This memo tracks a search on Ti (P6/mmm). The strain along [1-100] under uniaxial stress is varied until the transverse strain is 0.6 % within 0.1 %. All runs use r2SCAN in the unnamed code. The calculations cover -2.4, -1.2, +1.2 and +2.4 %. No other settings are available.

The first run is at +2.4 %. It gives -0.6 %. The value so far is too low. Since a crystal that is stretched in one direction usually shrinks across it, the next setting is +1.2 %. It gives -0.3 %.

By a straight line through the last two results, the target lies at about -2.4 %. Closest setting: -2.4 %. It gives 0.6 %. The target was 0.6 %. This result is within the tolerance, so the search stops.